This search looked for a crystal among 16 single layers whose minimum direct gap was 1.81 eV to within 0.08 eV. Each candidate was calculated separately with r2SCAN+D3(BJ) in VASP.

The following values of mean nearest-neighbour distance, one per candidate, came from earlier calculations.

| candidate | mean nearest-neighbour distance (Å) |
|---|---|
| InBiTe2Se | 2.952 |
| ZrNCl | 2.338 |
| Sb4Te5Se | 2.993 |
| ZnCdBr2Cl2 | 2.556 |
| HfS3 | 2.322 |
| ScSbTe2Se | 2.854 |
| GaIn3Se4 | 2.571 |
| SiSeS | 2.368 |
| HfSe2 | 2.666 |
| GeSnBi4Te8 | 3.016 |
| SbAsI6 | 2.897 |
| HgPbTe2 | 2.889 |
| Sb6Te7Se2 | 2.915 |
| In4Se3S | 2.600 |
| MgZnI4 | 2.869 |
| BiSbTe2S | 2.925 |

In earlier results for single layers, a smaller minimum direct gap was mostly found where the mean nearest-neighbour distance was larger. This trend guided the search.

For the first candidate, In4Se3S, the calculated minimum direct gap was 2.16 eV.

The value was too high. The search moved to a larger mean nearest-neighbour distance with ScSbTe2Se (2.854 Å), which gave 1.34 eV.

A straight line through the last two results gave about 2.708 Å for the mean nearest-neighbour distance at the target. The candidate left closest to this was HfSe2, at 2.666 Å, and it gave 1.82 eV.

This crystal was within the tolerance of the target, and the search ended after three runs.